Selecting from crystals of space group P3m1 by volume per atom

We search among 12 crystals of space group P3m1 for one with a volume per atom of 26.05 Å³ within 0.70 Å³, computing one candidate after the other with SCAN in VASP. Each candidate comes with a known mean atomic mass, listed below.

```
candidate   mean atomic mass (u)
Al3SbAsP                   51.43
Si3Ge2C                    40.25
MgSiAs2                    50.56
AlB2PN2                    17.93
Al3CoNiRu                  49.94
W4MoAs4C                  114.30
La2MgAu2Sn                135.80
EuSiN2                     52.01
GeSn                       95.67
Si5C                       25.41
Ge3Sn                      84.15
Cd4Te3Se                  113.93
```

We let earlier results guide the choice: for crystals of space group P3m1, the volume per atom is mostly larger where the mean atomic mass is higher.

1. The first candidate is Si3Ge2C, and its volume per atom comes out as 17.51 Å³.
2. The value lies below the target, so the next candidate has a higher mean atomic mass: GeSn at 95.67 u, giving 28.87 Å³.
3. A straight line through the last two results places the target at a mean atomic mass of about 81.91 u. Among the remaining candidates, Ge3Sn comes nearest, with 84.15 u, and gives 25.85 Å³.

The result satisfies the target 26.05 Å³, so the search ends here. It takes three runs.